The task is to pick from 9 crystals of 5 elements the one whose mean nearest-neighbour distance comes within 0.030 Å of 3.282 Å. Calculations with PBE in Quantum ESPRESSO 7.5 are run for one candidate at a time. Each candidate is listed below together with its mean atomic mass, which is known beforehand.

```
candidate,mean atomic mass (u)
CaZrNbPbO6 (F-43m),52.7
ZrHfTi2Pb4O12 (Imm2),69.3
ZrHfTiGeO8 (I-4),43.2
SrCaLi8B4O12 (P2/m),16.1
Ga2Sb4As4PN (C222),80.9
In2Tl2IBr2Cl (P4mm),120.1
SrCaWMoO8 (I-4),44.6
YScSiGeO7 (P1),31.5
BaTiSnPbO6 (Imm2),60.7
```

To guide the choice, we use what earlier results for crystals of 5 elements show, namely that a higher mean atomic mass usually comes with a larger mean nearest-neighbour distance.

For SrCaWMoO8, our first candidate, the result is 1.916 Å. The value lies below the target, so the next candidate should have a higher mean atomic mass. We take In2Tl2IBr2Cl, with 120.1 u, and obtain 3.269 Å. With this result the search ends, since the crystal matches the target of 3.282 Å.